**Biaxial strain in the (0001) plane as a control on the minimum direct gap of Li3Sb (P6_3/mmc)**

This search looks for the biaxial strain in the (0001) plane that brings the minimum direct gap of Li3Sb (P6_3/mmc) to 1.630 eV within 0.003 eV. All runs use PBEsol+SOC in FLEUR. The crystal structures had been relaxed with PBEsol before these calculations. Only the settings 0, +1.2, +2.4 and +3.6 % were available for the runs.

The first run, at +2.4 %, gives 1.582 eV.
This is too low, and one run does not show which way to go, so a second run is made at +3.6 %. It gives 1.519 eV.
According to a straight line through the two latest runs, the target should be met near +1.5 %. The nearest setting, +1.2 %, gives 1.621 eV.
The direction was right, the distance not. At 0 %, further on, the result is 1.629 eV.
This is within the tolerance, and the search ends after four runs.

All runs described above are listed below in the order in which they were made.

```
strain (%),minimum direct gap (eV)
2.4,1.582
3.6,1.519
1.2,1.621
0,1.629
```